Pressure needed for a target mean nearest-neighbour distance of ZrSnS4 (P2/m)

The question is at which pressure the mean nearest-neighbour distance of ZrSnS4 (P2/m) comes to 2.5481 Å, within 0.0006 Å. The runs use PBE+D3(BJ) in VASP. Only the settings 0, 0.5, 1, 1.5 and 2 GPa can be computed.

First run at 0 GPa. Result: 2.5570 Å. The value is too high. We know that pressure usually brings the atoms closer together. So we move to 1 GPa. The result is 2.5508 Å. Drawing a straight line through the last two results points to about 1.44 GPa. The next run is at 1.5 GPa, the nearest possible. It gives 2.5477 Å. The target 2.5481 Å is met within the tolerance. The search ends here.